The task was to find which of 11 films with (100) faces has an ionisation energy of 6.83 eV, within 0.10 eV. The ionisation energy was calculated for one candidate at a time with PBE in SIESTA 5.4.2. Structural relaxation had been done separately, with PBEsol. Previously calculated band gaps of the candidates are listed below.

```
candidate       crystal structure    film  band gap (eV)
ZnGeN2(100)                Pna2_1   5.4 Å          1.731
SrLaGaO4(100)                I4mm   3.8 Å          3.027
RbLiS(100)                 P4/nmm   8.7 Å          2.460
AlGaO3(100)                  C2/m   5.8 Å          3.115
Sr2HfTiO6(100)               I4/m  11.2 Å          3.048
Sc5InN6(100)                 C2/m  14.3 Å          0.145
K2PtH4(100)                I4/mmm   5.7 Å          3.114
BaHfTe3(100)                 Pnma   4.0 Å          0.286
NbBiTe4(100)               Pmn2_1   7.6 Å          0.342
Sc2InN3(100)                 C2/m  13.6 Å          0.805
GaIn4P5(100)                 Imm2   8.2 Å          1.328
```

Earlier results for films with (100) faces showed that those with a larger band gap mostly had a higher ionisation energy. This trend was used to choose the next candidate.

1. NbBiTe4(100) was calculated first. Its ionisation energy came out at 4.67 eV.
2. The value was below the target. SrLaGaO4(100) followed, with a larger band gap of 3.027 eV, and yielded 4.37 eV.
3. The rule of thumb failed for SrLaGaO4(100), whose result moved further from the target. The band gap was clearly not the only influence, and the search proceeded. With the result too low, the search moved to a larger band gap: AlGaO3(100) (3.115 eV), which gave 6.84 eV.

The requirement was met, and no further crystals were examined.